At what pressure does CdSnSbP (R3m) reach a lattice parameter c of 21.25 Å, within 0.03 Å? Calculations with PBEsol in VASP can answer that, as follows. Of all the settings one might want, only 0, 2, 4 and 6 GPa can actually be computed.

The first calculation is at 2 GPa and yields 21.43 Å.
Here it helps to recall that pressure usually shortens the lattice parameters. The value is currently too high, so the next run uses 6 GPa and gives 21.09 Å.
A straight line through the last two runs reaches the target at about 4.1 GPa. The nearest available setting is 4 GPa, which gives 21.24 Å.
This result is close enough to 21.25 Å, and the search ends after three runs.